# Selecting from crystals of space group P4/mmm by shear modulus

Target: a shear modulus of 67 GPa, within 1 GPa, among 15 crystals of space group P4/mmm. Candidates are run one by one with MEAM in LAMMPS 22 Jul 2025. For each candidate, the mean nearest-neighbour distance from earlier calculations is as follows.

\begin{tabular}{lr}
\hline
candidate & mean nearest-neighbour distance (Å) \\
\hline
MnFe5CoNi & 2.47 \\
AlNi & 2.49 \\
MnFeCoNi5 & 2.50 \\
FeCo2Ni & 2.50 \\
MnFe2Ni2 & 2.51 \\
Mn3Fe13 & 2.49 \\
MnFeCo2 & 2.45 \\
Fe9Co5Ni2 & 2.46 \\
Fe2CoNi & 2.46 \\
Fe7Co4Ni3 & 2.46 \\
Mn2FeCo & 2.46 \\
NiCu & 2.52 \\
NiPt & 2.62 \\
MnFeCo6 & 2.50 \\
FeCoNi6 & 2.49 \\
\hline
\end{tabular}

The choice is guided by earlier results for crystals of space group P4/mmm: where the mean nearest-neighbour distance is larger, the shear modulus is mostly higher as well.

Calculated first, FeCoNi6 has a shear modulus of 92 GPa.

The result exceeds the target, so the search moves to a smaller mean nearest-neighbour distance: MnFeCo2 (2.45 Å) yields 57 GPa.

The result falls short, so the search moves to a larger mean nearest-neighbour distance: MnFe5CoNi (2.47 Å) yields 69 GPa.

Too high. Next comes Fe9Co5Ni2, with a smaller mean nearest-neighbour distance of 2.46 Å, giving 67 GPa.

Target met: Fe9Co5Ni2 gives 67 GPa, after four runs.